Objective: find the biaxial strain in the (001) plane at which the density of CoNi2IrSi4 (Pm) reaches 7.98 g/cm³, within 0.01 g/cm³. Method: PET-OMat-S calculations in UPET 0.3.1. The accessible settings are limited to -1.2, 0, +1.2 and +2.4 %.

The search starts at 0 %, which gives 7.88 g/cm³.
The current value is too low. Since stretching a crystal usually lowers its density, the next run uses -1.2 %. It gives 7.98 g/cm³.
This is within tolerance of the target, and the search ends.